The question here is at which biaxial strain in the (110) plane the minimum optical phonon frequency of ScSb (rock salt) reaches 188.8 cm⁻¹, within 0.7 cm⁻¹. Calculations with MACE-MPA-0 in MACE are used to answer it. Only the settings -1, -0.5, +0.5 and +1 % were available for the runs.

Starting at -0.5 %, the calculation gives 196.2 cm⁻¹. The value is too high. Which way to move is not yet known from one run, so -1 % is tried next and gives 196.7 cm⁻¹. With the last step in the wrong direction, +0.5 % on the other side comes next, giving 189.1 cm⁻¹. With this value inside the tolerance, the search is complete after three runs.